Using PBEsol in GPAW, we searched for the pressure that brings the minimum direct gap of K4CdAs2 (R-3m) to 1.10 eV, with a tolerance of 0.03 eV. The set of settings we were able to run comprises 0, 2, 4 and 6 GPa and nothing else.

The search opened with a run at 0 GPa, which gave 0.76 eV. After the first run, made at an extreme of the range, came out too low, the direction of the search was fixed, and the following run at 2 GPa produced 0.96 eV. The last two runs, joined by a straight line, point to about 3.4 GPa. At 4 GPa, the nearest setting we could use, the calculation gave 1.12 eV. The result matches the target of 1.10 eV within the tolerance, and with three runs made the search was finished.

The table below lists all runs described so far, in the order in which they were made.

| pressure (GPa) | minimum direct gap (eV) |
|---|---|
| 0 | 0.76 |
| 2 | 0.96 |
| 4 | 1.12 |